To find a crystal among 9 crystals that contain tin whose band gap equals 4.131 eV within 0.060 eV, we calculated the band gap candidate by candidate using MS2 in GPAW 26.7.0. All calculations were performed on structures that had previously been relaxed with PBE+D3(BJ).

As a guide to the search, the table below lists the mean atomic mass of each candidate, which is already known.

| candidate | structure | mean atomic mass (u) |
|---|---|---|
| SnS2 | CdI2 type | 60.94 |
| TiSnS4 | P3m1 | 49.14 |
| ZrSnTeSe3 | P2_1/m | 95.74 |
| SnSeS | P3m1 | 76.58 |
| ZrSnSe2S2 | Pm | 72.00 |
| Hf2MoSnS8 | P3m1 | 69.01 |
| TiSnF8 | Cmmm | 31.86 |
| VSn2Se4S2 | C2/m | 74.26 |
| SnSe2 | CdI2 type | 92.22 |

Earlier results for crystals that contain tin link a higher mean atomic mass to a smaller band gap in most cases, and this tendency served as a guide in choosing among them. The first candidate, VSn2Se4S2, gives a band gap of 0.000 eV. As the value lies below the target, the search continued with TiSnF8, which has a lower mean atomic mass of 31.86 u and gives 4.150 eV. With agreement within the tolerance, this crystal is the one sought, found after two runs.